The question here is at which thickness of a film with (100) faces the density of states near the Fermi level of RuB2 (Pmmn) reaches 0.31 states/eV per atom, within 0.01 states/eV per atom. I answered it with optB88-vdW calculations in CP2K. The crystal structures were relaxed beforehand with a different method, r2SCAN. I could run the calculations only at the following settings: 4.3, 5.7, 7.1 and 8.6 Å.

The first run, at 4.3 Å, gave 0.44 states/eV per atom.

Since the first result, taken at the outermost setting, was too high, only one direction was left to explore. The next run used 7.1 Å and returned 0.31 states/eV per atom.

The result meets the target of 0.31 states/eV per atom within the tolerance, which ended the search after two runs.